Finding a crystal with a given maximum atomic spin moment among crystals of two elements

Goal: among 9 crystals of two elements, find one whose maximum atomic spin moment is 7.0 μB within 0.3 μB. Method: PW91 calculations in PySCF 2.15.1, one candidate after another. Before these calculations, the structures had been relaxed with PBEsol, which is a different method. Earlier calculations give the density of states near the Fermi level of each candidate, as listed below.

```json
[
  {"candidate": "Mn3Pt (Cu3Au type)", "DOS within 0.2 eV of the Fermi level (states/eV per atom)": 1.124},
  {"candidate": "MnSe (NiAs type)", "DOS within 0.2 eV of the Fermi level (states/eV per atom)": 0.601},
  {"candidate": "MnS (NiAs type)", "DOS within 0.2 eV of the Fermi level (states/eV per atom)": 0.639},
  {"candidate": "MnTe (NiAs type)", "DOS within 0.2 eV of the Fermi level (states/eV per atom)": 0.840},
  {"candidate": "Ni3Pt (Cu3Au type)", "DOS within 0.2 eV of the Fermi level (states/eV per atom)": 1.510},
  {"candidate": "GdN (rock salt)", "DOS within 0.2 eV of the Fermi level (states/eV per atom)": 0.046},
  {"candidate": "GdP (rock salt)", "DOS within 0.2 eV of the Fermi level (states/eV per atom)": 0.115},
  {"candidate": "SmS (rock salt)", "DOS within 0.2 eV of the Fermi level (states/eV per atom)": 0.578},
  {"candidate": "VSn2 (P6_422)", "DOS within 0.2 eV of the Fermi level (states/eV per atom)": 0.572}
]
```

The choice is guided by earlier results for crystals of two elements. In these, the crystals with a higher density of states near the Fermi level mostly have a smaller maximum atomic spin moment.

1. Candidate 1 is MnTe, with a calculated maximum atomic spin moment of 3.9 μB.
2. This is too low, so the next candidate should have a lower density of states near the Fermi level. We take GdP, whose density of states near the Fermi level is 0.115 states/eV per atom. It gives 7.1 μB.

This crystal meets the target of 7.0 μB within the tolerance. The search ends here, after two runs.